Which of 10 crystals of space group P-6m2 that contain chlorine has a density of 3.47 g/cm³, within 0.10 g/cm³? We calculate the density one candidate at a time with PBE in GPAW. For all candidates, the mean atomic mass is known in advance:

```
candidate   mean atomic mass (u)
Na3BrCl2                    36.6
CsSr2AsCl2                  75.7
Ti2NCl                      36.3
KSnAsCl2                    60.7
Mn2BiCl                     88.6
Cd2BiCl                    117.3
Cs3Br2Cl                    99.0
Ag3BrCl2                    79.1
Be2InN2Cl                   32.7
Li3BrCl2                    28.6
```

We use a trend from earlier results for crystals of space group P-6m2 that contain chlorine: where the mean atomic mass is higher, the density is mostly higher. For Li3BrCl2, the first candidate, the density is 2.54 g/cm³. Too low. Next is Na3BrCl2, whose mean atomic mass is higher, at 36.6 u. The result is 2.46 g/cm³. For Na3BrCl2, the value moved away from the target. The mean atomic mass does not explain everything, so we keep searching. Since the result is too low, the next candidate has a higher mean atomic mass: KSnAsCl2, at 60.7 u, giving 3.04 g/cm³. From the last two results, a straight line gives about 78.6 u for the mean atomic mass. We take Ag3BrCl2 (79.1 u) and get 5.63 g/cm³. The value is above the target. We move to a lower mean atomic mass and try CsSr2AsCl2 (75.7 u), which gives 3.56 g/cm³. This crystal fits, and the search is done after five runs.